Calculations with LDA in CP2K 2026.2 are used to find, among 10 crystals of four elements, one whose volume per atom is 29.3 Å³ within 0.7 Å³. Candidates are taken one at a time.

Each candidate is listed below together with its mean atomic mass, which is already known.

```
candidate     structure  mean atomic mass (u)
Sn2BiSb3Te8          Pm                   131
Ga3B2P4N            R3m                    37
SiGePb2O6            Cm                    61
Bi2Sb2Te3Se3         Pm                   128
ScInGe2Te5         P3m1                   105
AlB3Sb2N2          P3m1                    41
YSc3Al3N7           R3m                    29
YScGaN3              Cm                    41
BiSbTe2Se          C2/m                   133
AlB5P3N3           Amm2                    18
```

The choice is guided by earlier results for crystals of four elements: within that group, those with a higher mean atomic mass mostly show a larger volume per atom.

For ScInGe2Te5, the first candidate, the volume per atom comes out at 27.6 Å³. Since the result falls short of the target, Bi2Sb2Te3Se3 is chosen next for its higher mean atomic mass of 128 u. Its value is 29.2 Å³. This crystal matches the target within the tolerance and is the one sought.